Which of 14 crystals of space group Cm has a minimum direct gap of 2.30 eV, within 0.20 eV? Candidates were calculated one at a time with mBJ in VASP 6.6.1. These calculations used structures relaxed previously with r2SCAN.

The table below lists the known mean atomic mass of each candidate.

| candidate | mean atomic mass (u) |
|---|---|
| CaZrO3 | 35.86 |
| Sn7Te3Se3S | 105.91 |
| MgGe2SnN4 | 43.04 |
| Ge2Sb2S5 | 61.01 |
| B3SbAsP | 43.35 |
| Ge2Sb2Se5 | 87.07 |
| ScAlGa2O6 | 30.74 |
| LaSc5Al2O12 | 30.48 |
| Al3SbAsP | 51.43 |
| Ga3SbAsP | 72.80 |
| Zr2HfTiO8 | 44.73 |
| In3SbAsP | 95.35 |
| Ge4Sn4Te7Se | 108.60 |
| Al2Ga3InN6 | 38.50 |

For crystals of space group Cm, a higher mean atomic mass had mostly gone with a smaller minimum direct gap in earlier results, and this was used to decide which candidate to try.

The first candidate was B3SbAsP, with a minimum direct gap of 1.47 eV. Too low, so the search moved to a lower mean atomic mass, choosing LaSc5Al2O12 at 30.48 u. It gave 5.05 eV. A linear estimate from the last two results pointed to a mean atomic mass of about 40.37 u. The nearest remaining candidate was Al2Ga3InN6 (38.50 u), which gave 2.72 eV. By a straight line through the last two points, the target lay at a mean atomic mass of about 39.95 u. Among the remaining candidates MgGe2SnN4 was nearest (43.04 u) and gave 2.26 eV. This crystal met the target within the tolerance, so the search ended here.